### Protocol: finding a chosen volume per atom within a set of crystals that contain lutetium

Out of 12 crystals that contain lutetium we seek one whose volume per atom is 23.10 Å³ to within 0.90 Å³, computing the volume per atom for one candidate at a time with PBE in VASP 6.6.1. Known values of the mean atomic mass for the candidates are as follows.

| candidate | structure | mean atomic mass (u) |
|---|---|---|
| NaLu | CsCl type | 99 |
| LuY3Cl2 | P6/mmm | 85 |
| LuRu2Si2 | I4/mmm | 87 |
| La3LuO2 | Immm | 104 |
| Lu3F2 | Pm-3m | 113 |
| LuYO | P-3m1 | 93 |
| LuF4 | Pm-3m | 50 |
| LuBe4 | Im-3m | 42 |
| LuAl3N4 | Pmn2_1 | 39 |
| LuSi2Ge3 | P6/mmm | 75 |
| LuRu3B2 | P6/mmm | 83 |
| Lu4Pd | Pm-3m | 161 |

Earlier results for crystals that contain lutetium show that those with a higher mean atomic mass mostly have a larger volume per atom. This guides the choice of the next candidate. We start with LuAl3N4. Its volume per atom comes out as 12.02 Å³. The result lies below the target, which points to a higher mean atomic mass. The next candidate is LuRu3B2, with 83 u, and it gives 13.06 Å³. The value is too low. We move to a higher mean atomic mass and take Lu3F2 (113 u), which gives 23.02 Å³. The result matches the target of 23.10 Å³ within the tolerance, and this crystal is the one sought. The search ends after three runs.